# Selecting a crystal from crystals of space group R3m by its band gap

Among 13 crystals of space group R3m, I look for one whose band gap is 1.52 eV within 0.06 eV. Each candidate gets its own LDA (VWN) calculation in FLEUR. The geometries come from a prior relaxation carried out with rev-vdW-DF2.

The table below lists the mean atomic mass of each candidate, which is already known.

\begin{tabular}{lr}
\hline
candidate & mean atomic mass (u) \\
\hline
Ga2PCl & 51.47 \\
GeSe & 75.80 \\
PtSiSnC & 88.47 \\
Ge2Bi2Te5 & 133.47 \\
SnPbSe3 & 112.56 \\
ReTe2 & 147.14 \\
GePbSe3 & 103.35 \\
LaAgNCl & 74.06 \\
HgSnS2 & 95.86 \\
SnBiSbTe4 & 137.12 \\
Bi2TeO2 & 115.51 \\
BaSnPCl & 80.62 \\
Ga2PI & 74.33 \\
\hline
\end{tabular}

Earlier results for crystals of space group R3m show that those with a higher mean atomic mass mostly have a smaller value of band gap. I use this to choose the next candidate. The first candidate is GePbSe3, with a band gap of 0.00 eV. Below the target. A crystal with a lower mean atomic mass comes next, Ga2PCl with 51.47 u, giving 1.56 eV. With this crystal the search is complete after two runs.